# The Fermi velocity of Au (hcp) as a function of shear strain between [1-100] and [0001]

For Au (hcp), the shear strain between [1-100] and [0001] is sought at which the Fermi velocity comes to 12.657 ×10⁵ m/s, with a tolerance of 0.008 ×10⁵ m/s. Each run uses PBE as implemented in VASP 6.6.1. The available runs are restricted to the settings 0, +1.8, +3.6 and +5.4 %.

The first run, at +1.8 %, gives 12.763 ×10⁵ m/s.

This is above the target, and a single run does not show in which direction to move. A second run is therefore made at +5.4 %. It gives 12.661 ×10⁵ m/s. With this result the target of 12.657 ×10⁵ m/s is met within the tolerance, and the search ends.